## Locating a target ionisation energy within films that contain indium

The question is which of 12 films that contain indium has an ionisation energy equal to 5.28 eV to within 0.02 eV. Candidates are calculated one after another with LDA, using GPAW 26.7.0.

The candidates and their mean nearest-neighbour distance, as obtained in earlier calculations:

| candidate | crystal structure | film | mean nearest-neighbour distance (Å) |
|---|---|---|---|
| InTlSe2(101) | I4/mcm | 7.6 Å | 2.6622 |
| AlGa2In2As5(010) | Cm | 4.1 Å | 2.4259 |
| AlIn2Sb3(11-20) | P3m1 | 9.0 Å | 2.7026 |
| In2S3(0001) | R-3c | 11.6 Å | 2.5347 |
| Al2InSb3(11-20) | P3m1 | 8.8 Å | 2.6548 |
| In2SbAs(11-20) | R3m | 8.8 Å | 2.6409 |
| AlIn2As2P(010) | Cm | 8.3 Å | 2.4263 |
| AlIn2SbAs2(100) | Imm2 | 6.4 Å | 2.5617 |
| ScIn3Te4(100) | I-42m | 8.3 Å | 2.9018 |
| GaInSbAs(11-20) | R3m | 8.5 Å | 2.5409 |
| InP(10-10) | wurtzite | 3.6 Å | 2.4568 |
| InAgAsI(11-20) | R3m | 6.5 Å | 2.5902 |

Selection rule, valid for films that contain indium: a larger mean nearest-neighbour distance mostly indicates a lower ionisation energy, according to earlier results.

1. Candidate 1: In2S3(0001). Calculated ionisation energy: 6.89 eV.
2. Since the value exceeds the target, the search moves to a larger mean nearest-neighbour distance. ScIn3Te4(100), at 2.9018 Å, gives 5.27 eV.

This crystal is the one sought, and the search ends.